## Search among films that contain sulfur for a target ionisation energy

Which of 14 films that contain sulfur has an ionisation energy of 5.647 eV, within 0.090 eV? The search answers this by calculating one candidate at a time with PBEsol in the unnamed code. The table shows the band gap for each candidate. These values were obtained in earlier calculations.

```
candidate        crystal structure    film  band gap (eV)
CaCu2S2(11-20)               P-3m1  15.4 Å          1.198
Cd5SeS4(11-20)                 R3m   6.2 Å          1.687
AlAgHg2S4(100)               I-42m   5.8 Å          2.041
Cd6TeS5(100)                    C2  12.6 Å          1.256
CuSiAsS(11-20)                 R3m   7.5 Å          0.424
Ge3TeSeS(11-20)               P3m1   9.9 Å          0.545
SrS3(010)                     Aea2  12.1 Å          1.167
Zn2SeS(11-20)                 P3m1   3.9 Å          2.955
In2CS(11-20)                  P3m1   5.7 Å          0.196
KAgSb2S4(100)                   C2  17.1 Å          1.164
Ba2SrS3(010)                  Immm   9.3 Å          2.113
Pb3Se2S(010)                  Immm   6.0 Å          1.226
MgCdSeS(11-20)                P3m1   4.2 Å          2.773
CaFeSO(11-20)               P6_3mc   3.7 Å          0.372
```

For films that contain sulfur, earlier results link band gap and ionisation energy. A higher value of one mostly comes with a higher value of the other. The choice of candidates follows this.

The first candidate is CuSiAsS(11-20). Its ionisation energy comes out as 5.204 eV. This result is too low. A crystal with a larger band gap is therefore next. This is KAgSb2S4(100), with a band gap of 1.164 eV. It gives 4.911 eV. The result for KAgSb2S4(100) moved away from the target, against the rule of thumb. So the band gap is not all that counts. The search goes on. Since the value is too low, the next choice is AlAgHg2S4(100), whose band gap is larger at 2.041 eV. The result is 6.314 eV. The straight line through the last two results points to a band gap of about 1.624 eV. The next candidate is Cd5SeS4(11-20), at 1.687 eV. Its value is 5.817 eV. A linear estimate gives about 1.566 eV for the band gap. Among the remaining crystals, Cd6TeS5(100) at 1.256 eV is nearest. It gives 5.699 eV. This is within the tolerance. This crystal is the one sought.